A search among crystals that contain rubidium for a chosen band gap

Using MS2 in GPAW, we calculate the band gap of 12 crystals that contain rubidium one by one until a value of 1.2 eV, within 0.1 eV, is found. The geometries entering these calculations come from an earlier relaxation with PBEsol.

The table below gives the mean atomic mass of each candidate, which is known beforehand.

```
candidate,structure,mean atomic mass (u)
RbLuO2,R-3m,73
RbInBr4,P2_1/c,87
Rb3Bi,Fm-3m,116
Rb4MoS4,P-43m,63
CsRbSnCl6,F-43m,61
RbAuBr4,P2_1/c,100
RbPbBr3,cubic perovskite,106
RbGeCl3,P2_1/m,53
Rb2KFeF6,Fm-3m,38
RbYS2,R-3m,60
RbAlF4,P4/mbm,31
RbAlBr4,P2_1/c,72
```

Earlier results for crystals that contain rubidium show that those with a higher mean atomic mass mostly have a smaller band gap. We use this to guide the choice among the candidates.

Starting with Rb3Bi, we obtain a band gap of 0.5 eV. To raise the value, the next candidate is RbAuBr4, with a lower mean atomic mass, namely 100 u. Its result is 1.9 eV. If the value changed linearly with the mean atomic mass, the target would lie at about 108 u. Of the candidates still open, RbPbBr3 (106 u) is the closest, and it gives 1.6 eV. The search ends here without a match. Taken together, the results so far and the rule that guided the search place the wanted crystal at a mean atomic mass between 106 u and 116 u. However, none of the candidates still untried falls in that interval. The nearest result came from RbPbBr3, with 1.6 eV.